### Screening crystals of space group Pbcn by electronic permittivity

This search asks which of 8 crystals of space group Pbcn has an electronic permittivity of 5.0, within 0.1. We calculate the electronic permittivity with PBE in VASP, one candidate at a time. Earlier calculations supply these values of the band gap for the candidates:

| candidate | band gap (eV) |
|---|---|
| Ga2O3 | 2.09 |
| MgF2 | 7.04 |
| MgH2 | 3.64 |
| SiO2 | 5.25 |
| ZrO2 | 4.23 |
| TiO2 | 2.58 |
| Y2O3 | 4.33 |
| ZnF2 | 3.52 |

Earlier results for crystals of space group Pbcn show that those with a larger band gap mostly have a lower electronic permittivity. This guides the choice among the candidates.

1. For MgF2, the first candidate, the calculation yields 2.0.
2. Too low, so we choose ZrO2, whose band gap is smaller at 4.23 eV. Its result is 5.1.

The result falls within the tolerance of the target, so this crystal is the one sought, found after two runs.